At which share of S replaced by Te does the gap between filled and empty levels of GeS2 (I-42d) come to 1.83 eV, within 0.04 eV? Calculations with PBEsol+D3(BJ), carried out in VASP, are used to answer this. Before these calculations, the structures were relaxed with HSE06. The settings for which runs can be made are limited to 0, 3.12, 5 and 12.5 %. Values between or beyond these cannot be calculated.

The first run, at 3.12 %, gives 2.07 eV.

As the value exceeds the target and one point gives no direction, a second calculation is carried out at 12.5 %. It yields 1.81 eV.

This is within the tolerance, and the search ends here.

Interpolated between the runs, the value 1.83 eV itself lies at about 11.78 %.